For ZrHfO4 (P-4m2), we seek the pressure at which the lattice parameter a comes to 3.5846 Å within 0.0030 Å, using PET-OMat-S calculations in UPET. Calculations are available only at 0, 3, 6, 9 and 12 GPa, so the answer must be chosen from these settings.

The search begins at 6 GPa with a value of 3.5758 Å.

Because pressure usually shortens the lattice parameters, a value that is too low calls for a move to 0 GPa. That setting gives 3.6051 Å.

A linear estimate from the last two results puts the target at about 4.2 GPa, so the run is made at 3 GPa, the closest setting available, and gives 3.5901 Å.

Between the neighbouring settings 3 GPa and 6 GPa the result crosses 3.5846 Å, but no available setting lands within the tolerance. The closest is 3 GPa, at 3.5901 Å. A linear estimate puts the crossing at about 4.2 GPa.